I looked for a formation energy of −1.30 eV/atom, within 0.06 eV/atom, among 10 crystals of space group Cmmm. Each candidate was calculated in turn, using LAK in VASP 6.6.1. These are the mean nearest-neighbour distances from earlier calculations, one per candidate.

| candidate | mean nearest-neighbour distance (Å) |
|---|---|
| NbSi | 2.6085 |
| TiTa3C4 | 2.2266 |
| NbWSi2Ge2 | 2.6848 |
| Co2IrSn3 | 2.6611 |
| SnSiO4 | 1.8384 |
| WSi | 2.5558 |
| Ta3AlC4 | 2.2041 |
| V3Ga | 2.6029 |
| TiSi | 2.6416 |
| IrRu3O8 | 1.9650 |

Among crystals of space group Cmmm, a larger mean nearest-neighbour distance mostly goes with a higher formation energy. That guides the choice here.

1. The first candidate was WSi. Its formation energy came out at 0.34 eV/atom.
2. Too high. Next was SnSiO4, with a smaller mean nearest-neighbour distance of 1.8384 Å. The result was −2.27 eV/atom.
3. Drawing a straight line through the last two points gives a mean nearest-neighbour distance of roughly 2.1050 Å. Ta3AlC4, at 2.2041 Å, is the nearest one left. It gave −0.45 eV/atom.
4. A straight line through the two latest results hits the target at a mean nearest-neighbour distance of about 2.0333 Å. The best match left is IrRu3O8, at 1.9650 Å, and it gave −1.30 eV/atom.

That matches −1.30 eV/atom within the tolerance. This is the one. It took four runs.